Here is the search for a mean nearest-neighbour distance of 2.28 Å, within 0.03 Å, among 12 crystals of space group Pm. Each candidate was calculated in turn with PET-OMAD-S in UPET. The mean atomic mass was already known for every candidate, as listed below.

```
candidate       mean atomic mass (u)
AlIn5Sb4N2                        93
GaSbAs2                           85
GeSnTe2                          112
Al6GaInN8                         29
HfSi3Ge2N8                        37
CrAg6GeS8                         64
ZrTiV2Si4                         44
Si12Ge3C                          35
ZnGeTe3                          104
Al2Ga2AsP3                        45
Si3C                              24
Al5In3Sb3As2P3                    68
```

Earlier results for crystals of space group Pm show that those with a higher mean atomic mass mostly have a larger mean nearest-neighbour distance as well, so I used that to guide the choice.

1. Starting with AlIn5Sb4N2, I got a mean nearest-neighbour distance of 2.38 Å.
2. Since the result was too high, I moved to a crystal with a lower mean atomic mass, GaSbAs2 (85 u), and got 2.52 Å.
3. With GaSbAs2, the value went the wrong way despite the rule of thumb. The mean atomic mass evidently isn't the whole story. With the result too high, CrAg6GeS8 came next because of its lower mean atomic mass (64 u). It gave 2.28 Å.

Since this is within the tolerance, this crystal is the answer, found after three runs.